Finding a crystal of a chosen maximum atomic spin moment among crystals of space group P-43m

Sought: which of 13 crystals of space group P-43m has a maximum atomic spin moment of 2.083 μB, within 0.200 μB. The maximum atomic spin moment is calculated with PBEsol in VASP 6.6.1, one candidate at a time.

Values of mean nearest-neighbour distance from earlier calculations are given for each candidate in the table below.

```
candidate	mean nearest-neighbour distance (Å)
Pr3BePTe4	2.70
KMnCu3S4	2.29
Ti4H7F	1.91
Rb4CrS4	2.67
MgMn3Te4	2.72
Eu4ClF7	2.52
FeCu3S4	2.22
FeCu3Se4	2.36
GdY3Ni4Sb4	2.72
Mg4ReN4	2.06
Mn8Co4Si3Ge	2.40
VZn4N4	1.99
Pr3BePS4	2.41
```

The choice was guided by earlier results for crystals of space group P-43m: where the mean nearest-neighbour distance is larger, the maximum atomic spin moment is mostly larger as well.

The first candidate is Rb4CrS4, with a maximum atomic spin moment of 1.842 μB.

Since the last value falls short of the target, a candidate with a larger mean nearest-neighbour distance is chosen. Pr3BePTe4 (2.70 Å) gives 1.989 μB.

This crystal meets the target. The search was completed in two runs.